Among 9 crystals of two elements, I searched for one whose bulk modulus is 314.52 GPa to within 10.00 GPa. Each candidate was calculated separately with PET-OMAD-S in UPET. From earlier calculations I already have the mean nearest-neighbour distance for every candidate, as shown in the following table.

| candidate | structure | mean nearest-neighbour distance (Å) |
|---|---|---|
| TaN | I4_1md | 2.213 |
| CsBr | rock salt | 3.594 |
| Si3Sn | P3m1 | 2.417 |
| Sc5Nb | Pmm2 | 2.899 |
| BaPb2 | CdI2 type | 3.231 |
| TiFe | CsCl type | 2.526 |
| Al5Cd | P2/m | 2.843 |
| Ga2O3 | R-3c | 1.931 |
| GaRe3 | Pm-3n | 2.503 |

Among crystals of two elements, earlier results indicate that a larger mean nearest-neighbour distance usually comes with a lower bulk modulus. This tells me which candidate to try.

I started with CsBr and obtained 12.07 GPa. To bring the value up, I picked TaN, with a smaller mean nearest-neighbour distance (2.213 Å), and got 310.23 GPa. The calculation for TaN gave 310.23 GPa, which meets the target of 314.52 GPa. The search took two runs.